Tuning the band gap of Ag5PS4Cl2 (Amm2) by biaxial strain in the (010) plane

Question: at which biaxial strain in the (010) plane does the band gap of Ag5PS4Cl2 (Amm2) reach 2.572 eV, within 0.007 eV? Calculations with GLLB-SC in GPAW answer it. The geometries come from an earlier relaxation with PBE. Only the following settings are available: -1.6, -0.8, 0, +0.8 and +1.6 %.

First run: −1.6 %, giving 2.639 eV. A value that is too high at an end setting leaves one direction open. The search takes that direction. 0 % gives 2.574 eV. The tolerance is met. The search stops here.